At which share of Zn replaced by Mg does the formation energy of Zn4SeS3 (Pmm2) reach −1.0086 eV/atom, within 0.0300 eV/atom? Calculations with PET-OMat-S in UPET answer this. A run can be set up at 0, 25, 50 and 75 %, but not at any other setting.

A first run at 0 % gives −0.7870 eV/atom. The result of the first run, taken at an end of the available settings, is too high. This leaves the settings on one side only. With 25 %, the calculation gives −0.9255 eV/atom.

A linear estimate from the last two runs points to about 40 %. The closest setting on offer is 50 %. It gives −1.0682 eV/atom. Both 25 % and 50 % fall outside the tolerance, although the target of −1.0086 eV/atom lies between their results. They are neighbours, so no setting remains between them. The nearest result is that of 50 %, −1.0682 eV/atom. A straight line through the two results meets the target near 40 %.